Screening films with (11-20) faces by ionisation energy

We searched 11 films with (11-20) faces for an ionisation energy of 6.547 eV within 0.060 eV, running PBEsol in the unnamed code on one candidate at a time.

The band gap of each candidate was known from earlier calculations:

\begin{tabular}{lrrr}
\hline
candidate & crystal structure & film & band gap (eV) \\
\hline
AlInSbN(11-20) & P3m1 & 3.9 Å & 1.502 \\
Ga4BSb2As3(11-20) & R3m & 8.0 Å & 0.491 \\
Al3InBAs5(11-20) & R3m & 3.9 Å & 1.445 \\
KBrO3(11-20) & – & 12 Å, O at the surface & 4.013 \\
Hf2CN4(11-20) & P-3m1 & 8.8 Å & 1.927 \\
SrCaCu2P2(11-20) & P-3m1 & 8.0 Å & 0.712 \\
Si3GeSnC3(11-20) & R3m & 6.7 Å & 0.254 \\
Al2In2P3N(11-20) & P3m1 & 5.8 Å & 1.079 \\
Al2Ga3As5(11-20) & R3m & 8.0 Å & 0.948 \\
CsCd4As3(11-20) & R-3m & 4.5 Å & 1.099 \\
AlGa2SbAs2(11-20) & P3m1 & 8.2 Å & 0.785 \\
\hline
\end{tabular}

In earlier results for films with (11-20) faces, the ionisation energy was mostly higher when the band gap was larger. The candidates were chosen with this in mind.

The first candidate was AlInSbN(11-20), with an ionisation energy of 5.147 eV.

Too low: the next choice was KBrO3(11-20), whose band gap was larger at 4.013 eV. The result was 6.531 eV.

This was the crystal being looked for, and the search ended there.